### Screening of crystals that contain gallium for a target effective electron mass

Among 16 crystals that contain gallium, a crystal with an effective electron mass of 0.413 mₑ (tolerance 0.010 mₑ) was sought. Each candidate was calculated in turn with PBE in CP2K 2026.2. The crystal structures had been relaxed with PBEsol beforehand.

Values of minimum direct gap for all candidates, taken from previous calculations, were as follows.

| candidate | minimum direct gap (eV) |
|---|---|
| CrGaO3 (R32) | 2.1 |
| YSc3Ga2N6 (Cm) | 2.0 |
| ScGaO3 (R3c) | 4.0 |
| YScGaN3 (Cmmm) | 0.6 |
| Al2Ga2GeO8 (C2/m) | 3.0 |
| AlGa4In2P7 (Imm2) | 1.4 |
| Mg3ScGaO6 (R3m) | 2.7 |
| Sc3GaInN5 (Cm) | 1.5 |
| GaIn3N4 (C2/m) | 1.0 |
| Y2Ga3InN6 (P31m) | 1.3 |
| Sc4GaN5 (R-3m) | 1.3 |
| Ga5AsP4 (R3m) | 1.3 |
| La2ScGaO6 (P4/mmm) | 2.8 |
| YAl2Ga4InN8 (Pm) | 1.5 |
| Al3GaO6 (Pm) | 2.9 |
| AlGaBN3 (P3m1) | 3.3 |

The candidates were ordered using a trend found in earlier results for crystals that contain gallium: those with a larger minimum direct gap mostly had a larger effective electron mass.

A first calculation for Al2Ga2GeO8 returned 0.338 mₑ. To bring the value up, a larger minimum direct gap was needed. AlGaBN3, at 3.3 eV, was calculated and returned 0.410 mₑ. This crystal matched the requirement, and the search ended after two runs.